For TaNbS5 (Imma), the pressure is sought at which the lattice parameter c equals 15.0487 Å to within 0.0100 Å. The calculations employ PBE and were run in CP2K. The runs are restricted to 0, 0.5, 1, 1.5 and 2 GPa, and no other settings are available.

The initial run was made at 0 GPa and produced 15.1232 Å. It is established that pressure usually shortens the lattice parameters. Given that the value so far is too high, the next setting to examine is 0.5 GPa, and its result is 15.0690 Å. As the last step did not go far enough, though in the right direction, the next setting was 1 GPa. It produced 15.0169 Å. The search ends without a setting that satisfies the tolerance. The target of 15.0487 Å falls between the results for the adjacent settings 0.5 GPa and 1 GPa, and both remain outside the tolerance. Of these, 0.5 GPa comes closest, giving 15.0690 Å. A straight line between the two results would reach the target at about 0.69 GPa.